Finding the biaxial strain in the (0001) plane that gives Ba3Sc2HfO9 (P-3m1) a chosen volume per atom

This entry seeks the biaxial strain in the (0001) plane at which Ba3Sc2HfO9 (P-3m1) has a volume per atom of 14.484 Å³. A deviation of 0.020 Å³ is accepted. The runs use r2SCAN in VASP 6.6.1. Only the settings -1, -0.5, 0, +0.5 and +1 % are available for runs.

At 0 % the result is 14.621 Å³. The result up to now is too high. The relevant fact is that stretching a crystal usually gives it more volume. This points toward -0.5 %. At -0.5 % the value is 14.536 Å³. Drawing a straight line through the last two results gives about -0.81 %. The closest setting available is -1 %. It yields 14.454 Å³. The results for -1 % and -0.5 % straddle 14.484 Å³. The two settings are neighbours, so no setting lies between them. Neither result is close enough. The closest setting is -1 %, with a value of 14.454 Å³. The target would be reached at about -0.82 % on a straight line.